# Searching crystals of three elements for a given onset of strong absorption

Which of 10 crystals of three elements has an onset of strong absorption of 1.9 eV? A deviation of up to 0.1 eV is accepted. The onset of strong absorption is computed with rev-vdW-DF2 in VASP, for one crystal after another. For each candidate, the minimum direct gap is already known from earlier calculations. The table shows these values.

| candidate | structure | minimum direct gap (eV) |
|---|---|---|
| B2PN | Amm2 | 0.943 |
| Ge3SnO6 | R3 | 3.179 |
| Bi2TeSe2 | R-3m | 0.516 |
| PdGeS3 | C2/m | 1.304 |
| NbAlF8 | Amm2 | 4.223 |
| ScNbF8 | Amm2 | 4.105 |
| SnPb5O8 | P-1 | 2.417 |
| SiPb5O8 | P-1 | 2.092 |
| PdGeO3 | C2/m | 0.853 |
| GePb5O8 | P-1 | 2.188 |

The choice of candidates is guided by earlier results for crystals of three elements. In these, the onset of strong absorption is mostly higher when the minimum direct gap is larger.

1. Candidate one is GePb5O8. It yields 2.4 eV.
2. Since the value is too high, the next crystal needs a smaller minimum direct gap. PdGeS3 has a minimum direct gap of 1.304 eV. Its calculated value is 1.9 eV.

This crystal meets the tolerance. The search among candidates is complete.